I ask which of 9 crystals that contain barium has a formation energy of -2.41 eV/atom, within 0.05 eV/atom, and calculate the formation energy for one candidate at a time with PBE in CP2K. For every candidate I already have the mean atomic mass, as the following table shows.

| candidate | structure | mean atomic mass (u) |
|---|---|---|
| BaSrZr2O6 | Pmma | 50.34 |
| Ba2TiRuO6 | P4/mmm | 51.96 |
| Ba2ZrPbO6 | P4/mmm | 66.91 |
| KBa4Bi3O | I4/mcm | 136.82 |
| BaSrW2O6 | P4/mmm | 68.86 |
| BaZrTe3 | P6_3/mmc | 122.27 |
| Ba6SnPbO2 | Fm-3m | 118.19 |
| BaSrRu2O6 | Amm2 | 52.31 |
| BaSr3Pb4 | Cm | 153.62 |

Earlier results for crystals that contain barium show that those with a higher mean atomic mass mostly have a higher formation energy, and I use this to guide the choice.

The first candidate is KBa4Bi3O, and its formation energy comes out as -1.26 eV/atom. To bring the value down I take BaSrW2O6, whose mean atomic mass of 68.86 u is lower. It yields -2.40 eV/atom. The search is complete after two runs, since this is the crystal sought.